## Finding the pressure that gives SnSe (GeS type) a chosen volume per atom

The task is to find the pressure at which SnSe (GeS type) has a volume per atom of 15.4 Å³, within 0.5 Å³. The calculations are carried out with PBEsol in the unnamed code. The runs are restricted to 0, 3, 7, 9, 15, 30, 50 and 75 GPa, and no other settings can be used.

At 0 GPa, the first calculation gives 24.5 Å³. The current value is too high, and pressure lowers the volume per atom. This points towards 7 GPa, where the result is 21.9 Å³. A linear estimate from the last two runs puts the target at about 24.5 GPa. The nearest setting we can use is 30 GPa, giving 18.4 Å³. A straight line through the last two runs reaches the target at about 49.7 GPa. The nearest available setting is 50 GPa, which gives 16.7 Å³. From a straight line through the two most recent points, the target lies near 65.3 GPa. At 75 GPa, the nearest available setting, the result is 15.1 Å³. That is within the tolerance, so the search finishes after five runs.